Target: a minimum optical phonon frequency of 46.7 cm⁻¹ within 5.0 cm⁻¹. Candidates: 11 crystals that contain carbon. Calculations: LDA, SIESTA, one at a time. Earlier calculations give the following values of volume per atom for the candidates.

```json
[
  {"candidate": "ZrWC2", "structure": "R-3m", "volume per atom (Å³)": 11.141},
  {"candidate": "V4CN3", "structure": "Cmmm", "volume per atom (Å³)": 8.423},
  {"candidate": "ZrWC2", "structure": "P4/mmm", "volume per atom (Å³)": 11.118},
  {"candidate": "SiC", "structure": "NiAs type", "volume per atom (Å³)": 8.266},
  {"candidate": "TaNbC", "structure": "P-3m1", "volume per atom (Å³)": 13.444},
  {"candidate": "Ta2C", "structure": "CdI2 type", "volume per atom (Å³)": 13.351},
  {"candidate": "TaBiC2", "structure": "R3m", "volume per atom (Å³)": 18.371},
  {"candidate": "K2PtC2", "structure": "P-3m1", "volume per atom (Å³)": 22.390},
  {"candidate": "SiPbC2", "structure": "P-4m2", "volume per atom (Å³)": 13.634},
  {"candidate": "Ge2Sn3C", "structure": "I-4m2", "volume per atom (Å³)": 23.728},
  {"candidate": "TaNbC2", "structure": "Pmm2", "volume per atom (Å³)": 11.131}
]
```

In earlier results for crystals that contain carbon, the minimum optical phonon frequency is mostly lower where the volume per atom is larger. This is used to select among the candidates.

The first candidate is SiPbC2. Its minimum optical phonon frequency: 194.7 cm⁻¹.

Too high. Next candidate, larger in volume per atom: Ge2Sn3C (23.728 Å³), with 46.6 cm⁻¹.

The result matches the target 46.7 cm⁻¹, so this is the crystal looked for. The search stops after two runs.